Using SIESTA 5.4.2 and PBEsol, we search for the biaxial strain in the (001) plane at which Ni2Pd2SiGe3 (Pm) reaches a mean nearest-neighbour distance of 2.3883 Å within 0.0006 Å. Calculations are available only at the following settings: 0, +1.2, +2.4 and +3.6 %.

A first calculation at 0 % returns 2.3762 Å. The value so far is too low. Because stretching a crystal usually moves its atoms apart, the next setting should lie on the side this indicates, so we try +2.4 %. It gives 2.3844 Å.

The linear estimate from the last two runs is about +3.5 %. Taking the nearest setting, +3.6 %, we find 2.3880 Å. Here the result meets the target within the tolerance, and the search is complete after three runs.